Searching crystals that contain oxygen for a target mean nearest-neighbour distance

Among 11 crystals that contain oxygen, we are looking for a mean nearest-neighbour distance of 1.8259 Å, within 0.0200 Å, calculating one candidate after another with MACE-MPA-0 in MACE. The mean atomic mass is already known for every candidate and is listed below.

\begin{tabular}{lrr}
\hline
candidate & structure & mean atomic mass (u) \\
\hline
MgZn3O4 & Amm2 & 35.6 \\
MgSiO3 & R-3 & 20.1 \\
Ta2CuHgO6 & R32 & 72.2 \\
CdBi2O6 & P4\_2/mnm & 69.6 \\
Ba4Ti3SnO12 & R3m & 50.2 \\
PbBiO2 & P6\_3/mmc & 112.0 \\
Sc2BiBrO4 & P4/mmm & 55.3 \\
ZrGe3Sn2O9 & Cmmm & 46.0 \\
Mg3Zn2SnO6 & Cm & 34.9 \\
MgFeS2O8 & C2/m & 22.7 \\
MgSiO3 & C2/c & 20.1 \\
\hline
\end{tabular}

In earlier results for crystals that contain oxygen, those with a higher mean atomic mass have tended to show a larger mean nearest-neighbour distance, and we use that to choose the next candidate.

We began with MgZn3O4, whose mean nearest-neighbour distance comes out at 1.9705 Å.

To bring the value down to the target, we chose a crystal with a lower mean atomic mass, namely MgSiO3 (R-3) at 20.1 u. The result is 1.8293 Å.

This meets the target: MgSiO3 (R-3) comes out at 1.8293 Å, after two runs.